Which of 13 crystals of space group Cm that contain molybdenum has a volume per atom of 16.26 Å³, to within 0.10 Å³? Calculations with PBE in CP2K, one candidate at a time, answer this.

We already have the mean atomic mass for all the candidates. It is given in the table below.

| candidate | mean atomic mass (u) |
|---|---|
| Nb2MoSi5Ge | 55.0 |
| W2MoSi5Ge | 75.2 |
| Ta2W2Mo2As5P | 110.6 |
| Ti2MoSi5Ge | 45.0 |
| TaW2Mo2 | 148.1 |
| TiMoSnTe6 | 114.2 |
| Ti2NiMo3 | 73.7 |
| WMoN2 | 77.0 |
| MoAsP | 67.3 |
| W2MoSi3Ge3 | 85.1 |
| MoSiGe | 65.6 |
| ZnAlRe2Mo2 | 109.4 |
| TaWMoAs2P | 106.9 |

Among crystals of space group Cm that contain molybdenum, a higher mean atomic mass has mostly gone with a larger volume per atom in earlier results. We use this to choose the next candidate.

1. For Ti2NiMo3, the first candidate, the calculated volume per atom is 15.33 Å³.
2. The result is too low. Choosing a higher mean atomic mass, we take WMoN2, whose mean atomic mass is 77.0 u, and get 10.21 Å³.
3. Contrary to the rule of thumb, WMoN2 takes us further from the target. The mean atomic mass evidently does not decide everything, and we carry on. Since the value is too low, a crystal with a higher mean atomic mass comes next. That is TiMoSnTe6, at 114.2 u, and it yields 29.79 Å³.
4. The linear estimate from the last two results is a mean atomic mass of about 88.5 u. The closest remaining candidate is W2MoSi3Ge3, at 85.1 u, which gives 14.59 Å³.
5. Too low, then, so we look for a higher mean atomic mass and pick TaWMoAs2P (106.9 u). The result is 16.25 Å³.

The result meets the target of 16.26 Å³, so this is the crystal we wanted.